This section searches for the pressure that gives ZrTiGe2O6 (I4mm) a minimum direct gap of 3.280 eV, with a tolerance of 0.030 eV. All runs use HSE06, as implemented in the unnamed code. The structures used here had been relaxed with PBEsol in a previous step. The available settings are limited to 0, 5, 10 and 15 GPa.

We start at 15 GPa, which gives 3.166 eV. Settings on only one side remain after the first run, at an extreme setting, returned a value that is too low. Running 10 GPa next gives 3.269 eV. This run is within the tolerance, and the search concludes after two runs.